Finding the biaxial strain in the (0001) plane that gives CuS (P6_3mc) a set strain normal to the plane

Question: at which biaxial strain in the (0001) plane does the strain normal to the plane of CuS (P6_3mc) reach -2.5 %, within 0.3 %? Answered with PBEsol calculations in VASP 6.6.1. Only the settings -2.4, -1.2, +1.2 and +2.4 % are open for runs.

The first run, at -1.2 %, gives 1.4 %. The value so far is too high. Since a crystal that is stretched in a plane usually gets thinner across it, the next setting is +1.2 %, which gives -1.3 %.

A straight line through the last two runs reaches the target at about +2.3 %. Nearest available setting: +2.4 %, giving -2.6 %. This meets the target within the tolerance, and no further runs are needed.

The table gives every run in the order it was carried out.

```
strain (%)	normal strain (%)
-1.2	1.4
1.2	-1.3
2.4	-2.6
```